### Which of the crystals with the Heusler structure reaches a given Debye temperature

Among 12 crystals with the Heusler structure, the search looks for one with a Debye temperature of 483.27 K (within 10.00 K). Each candidate is calculated separately with PBEsol in the unnamed plane-wave code. Previous calculations provide the volume per atom of each candidate. They are summarised in the table below.

```
candidate  volume per atom (Å³)
AlCuRu2                   12.85
Li2TiAl                   14.47
TaFeRu2                   14.22
LuMnRh2                   15.72
In2CoCu                   15.32
GaFeCo2                   11.19
Ti2TaW                    16.13
Ta2IrW                    16.14
InFeCo2                   12.73
MnGaCo2                   11.17
TaCuRu2                   13.96
AlFeCo2                   11.13
```

Among crystals with the Heusler structure, earlier results suggest that the Debye temperature mostly falls as the volume per atom rises. The search uses this to choose the next candidate.

The search begins with AlCuRu2, which gives 465.15 K. To bring the result up, the search picks a crystal with a smaller volume per atom: InFeCo2 (12.73 Å³). It gives 389.62 K. InFeCo2 did not follow the rule of thumb: its result lies further from the target. The volume per atom is therefore not all that matters. The search goes on. To bring the result up, the search picks a crystal with a smaller volume per atom: GaFeCo2 (11.19 Å³). It gives 491.70 K. With this result the search is complete. It took three runs in total.